Among 11 crystals that contain tungsten, which one has a degree of spin polarisation near the Fermi level of 68.4 % to within 4.0 %? We calculate the degree of spin polarisation near the Fermi level with PBEsol in SIESTA 5.4.2, taking one candidate at a time. The table below gives the mean atomic mass of each candidate, which is known beforehand.

```
candidate         mean atomic mass (u)
FeWSn2 (P2_1)                    119.3
FeW3 (Fm-3m)                     151.8
Sr2CoWO6 (Fm-3m)                  51.4
CoW7 (Im-3m)                     168.2
Ba2CoWO6 (Fm-3m)                  61.3
Co6WMo (P-6m2)                    79.2
VWO5 (Amm2)                       45.0
MnW (Cmmm)                       119.4
MnWAsP (P3m1)                     86.2
CrRu2WN4 (P3m1)                   61.8
CoNiW4 (R-3m)                    142.2
```

Among crystals that contain tungsten, a higher mean atomic mass mostly goes with a lower degree of spin polarisation near the Fermi level, as earlier results show. This tells us which candidates to try first. Starting with CoW7, we obtain a degree of spin polarisation near the Fermi level of 13.9 %. The result lies below the target, and we therefore turn to a crystal with a lower mean atomic mass: MnW, whose mean atomic mass is 119.4 u. It gives 39.5 %. From a straight line through the two latest results, the target should be near a mean atomic mass of 64.3 u. The nearest candidate left is CrRu2WN4, at 61.8 u, with a result of 21.8 %. Here the rule of thumb fails, since CrRu2WN4 lies further from the target than before. Other factors besides the mean atomic mass play a part, and the search continues. We are below the target, so a crystal with a lower mean atomic mass comes next. For VWO5, with 45.0 u, the value is 68.6 %. With this value inside the tolerance, the search is complete after four runs, and this crystal is the one sought.